This entry determines the biaxial strain in the (001) plane at which the minimum direct gap of Al3In2As4P (Imm2) reaches 1.934 eV, within 0.020 eV, using DSH calculations in VASP 6.6.1. The crystal structures had been relaxed with PBEsol before these calculations. Runs exist for 0, +1, +2 and +3 % only.

At 0 %, the starting point, the result is 2.066 eV. Too high a value at the very first setting, which lies at one end of the range, leaves settings on one side only. Of these, +1 % is tried next and gives 2.018 eV. Drawing a straight line through the two latest results puts the target near +2.7 %. At +3 %, the nearest setting, the result is 1.860 eV. On a straight line through the previous two results the target falls at about +2.1 %. Running at +2 %, the nearest setting, gives 1.975 eV. No setting meets the target. Neighbouring settings +2 % and +3 % give results on either side of 1.934 eV, both outside the tolerance. Of the two, +2 % comes closest with 1.975 eV, and a linear interpolation places the target at about +2.4 %.